### Tuning the volume per atom of TaVSe5 (I4mm) by varying the pressure

We sought the pressure at which the volume per atom of TaVSe5 (I4mm) reaches 36.07 Å³, within 0.20 Å³. The volume per atom was calculated with PBE in the unnamed code. Only 0, 0.5, 1 and 2 GPa are available as settings for the runs.

At 0 GPa, the result is 37.74 Å³.

The current result is too high. Because pressure lowers the volume per atom, the search moved to 0.5 GPa, which gave 37.21 Å³.

A straight line through the last two runs reaches the target at about 1.58 GPa. The nearest available setting is 2 GPa, which gives 35.72 Å³.

Between 0.5 GPa and 2 GPa the result crosses the target, so the next setting is 1 GPa. It gives 36.64 Å³.

The search ended without a setting that meets the tolerance. The results for the neighbouring settings 1 GPa and 2 GPa bracket the target of 36.07 Å³, yet both miss it. 2 GPa comes closest, at 35.72 Å³. A linear fit between the two points crosses the target at about 1.62 GPa.